## Adjusting biaxial strain in the (0001) plane to set the band gap of SiGe (wurtzite)

The question is at which biaxial strain in the (0001) plane the band gap of SiGe (wurtzite) equals 0.44 eV, to within 0.03 eV. It is answered by HSE06 calculations carried out in PySCF. Prior to these calculations, all structures were relaxed with r2SCAN. Runs are available only at the following settings: 0, +1.2, +2.4 and +3.6 %.

At 0 %, the calculated value is 1.07 eV.

The first run used a setting at one end of the available range and gave a value above the target. Only settings on one side remain. The next run uses +2.4 % and gives 0.66 eV.

From a linear estimate the target lies at about +3.7 %. At +3.6 %, the nearest available setting, the value is 0.44 eV.

This meets the target within the tolerance, which concludes the search.